Selecting among crystals of space group C222 by maximum zone-centre phonon frequency without LO shift

This part of the data set looks for a crystal among 9 crystals of space group C222 whose maximum zone-centre phonon frequency without LO shift is 166 cm⁻¹, to within 30 cm⁻¹. Candidates are calculated one after the other with SevenNet-0 in SevenNet. Each candidate's mean atomic mass was already known, and these values are collected below.

```
candidate,mean atomic mass (u)
ZrTiV2O8,30.75
Ti2SnO6,34.49
Ti2GeO6,29.37
Hf2GeO6,58.40
AlIn3Tl2Sb6,125.90
K4AuPd3Pb4,125.12
TiSi2O6,22.23
NiAuSn8,120.53
CuAuSn8,121.02
```

Among crystals of space group C222, earlier results indicate that a higher mean atomic mass mostly goes with a lower maximum zone-centre phonon frequency without LO shift, so the search was steered by the mean atomic mass of each candidate. A first calculation, for Ti2GeO6, returns 971 cm⁻¹. The result is too high. A crystal with a higher mean atomic mass is chosen next, namely CuAuSn8, with 121.02 u, and the calculation gives 131 cm⁻¹. The last two results, joined by a straight line, point to a mean atomic mass of about 117.20 u. Since NiAuSn8 comes nearest among those left, with 120.53 u, it is calculated next and gives 149 cm⁻¹. The search ends with NiAuSn8, whose value of 149 cm⁻¹ meets the target after three runs in total.